Calculations with GPAW, using PBEsol, are employed to determine the share of In replaced by Al at which the transverse speed of sound of InP (zinc blende) equals 2.636 km/s to within 0.090 km/s. Calculations are, however, available only at 0, 25, 50, 75 and 100 %, so the answer must be drawn from these settings alone.

We begin at 100 %, which gives 4.406 km/s. At the extreme setting tried first, the value came out too high. This leaves only the settings on one side of it, and of these 50 % is the next to be tried, yielding 3.202 km/s. A straight line through the last two runs reaches the target at about 26 %. The nearest available setting is 25 %, which gives 2.864 km/s. Taking the last two results to lie on a straight line gives an estimate of about 8 %, and the run is made at the nearest available setting, 0 %. It gives 2.615 km/s. As this is within the tolerance of the target, the search is complete, having required four runs in all.

The table that follows sets out all of these runs in the sequence in which they were performed.

| share replaced (%) | transverse speed of sound (km/s) |
|---|---|
| 100 | 4.406 |
| 50 | 3.202 |
| 25 | 2.864 |
| 0 | 2.615 |